Which of these 9 crystals of space group P6_3/mmc has a band gap of 4.77 eV, within 0.20 eV? The band gap is calculated with r2SCAN+rVV10 in the unnamed plane-wave code, one candidate at a time. From earlier calculations, the candidates have the following values of volume per atom.

```
candidate,volume per atom (Å³)
GaSe,24.58
MoTe2,25.68
WS2,18.13
GaS,21.59
Hf2S,19.19
NaH,16.16
ZnO,11.21
InSe,29.56
NaF,14.55
```

As a guide, earlier results show that crystals of space group P6_3/mmc with a larger volume per atom mostly have a smaller band gap.

First up is NaF, with a result of 6.26 eV.

That is too high, so the next candidate has a larger volume per atom: Hf2S, with 19.19 Å³. It gives 0.00 eV.

A straight line through the last two results puts the target at a volume per atom of about 15.65 Å³. Of the candidates left, NaH comes nearest, at 16.16 Å³, and gives 3.59 eV.

Here the search comes to an end. Going by the rule that guided it and the results in hand, the crystal being sought would have a volume per atom between 14.55 Å³ and 16.16 Å³. None of the candidates still untried falls there. For reference, the closest result was 3.59 eV, obtained for NaH.